**The pressure that gives SnTeO4 (Cmmm) a chosen lattice parameter a**

We seek the pressure for which the lattice parameter a of SnTeO4 (Cmmm) equals 6.74 Å within 0.01 Å. The calculations are done with PBEsol using VASP 6.6.1. The set of possible settings was limited to 0, 5, 10 and 15 GPa.

The first run, at 0 GPa, gives 6.96 Å. The result so far is too high. It is known that pressure usually shortens the lattice parameters. The next run therefore uses 10 GPa. It gives 6.81 Å. The last two runs suggest, on a straight line, a setting of about 14.7 GPa. The closest available choice is 15 GPa, which gives 6.74 Å. The tolerance is met, and the search stops after three runs.